Among 9 crystals of space group I4/mmm that contain nitrogen, one was sought with an elastic constant C33 of 324 GPa, within 10 GPa. The SevenNet-l3i5 calculations, run in SevenNet, took one candidate at a time.

Earlier calculations had already given the formation energy of each candidate, as listed below.

```
candidate  formation energy (eV/atom)
Zr2TiN2O                       -1.891
Sc3In2N5                       -1.047
ZrHfTi2N4                      -1.712
Y2ScBN4                        -0.722
YSc2GaN4                       -1.351
Ti3C2N                         -1.220
TiSn2N2O                       -0.628
Y2ScAlN4                       -1.387
YScIn2N4                       -0.735
```

For crystals of space group I4/mmm that contain nitrogen, earlier results suggested that a higher formation energy usually meant a lower elastic constant C33, so the search followed that lead.

First came Zr2TiN2O, and its elastic constant C33 turned out to be 548 GPa. That was too high, so the next candidate had a higher formation energy: Ti3C2N, with -1.220 eV/atom. It gave 465 GPa. Since the value was above the target, YScIn2N4 was tried next, with a higher formation energy of -0.735 eV/atom. The result was 272 GPa. Since the value was below the target, Sc3In2N5 was tried next, with a lower formation energy of -1.047 eV/atom. The result was 327 GPa. This crystal met the target, and the search ended there.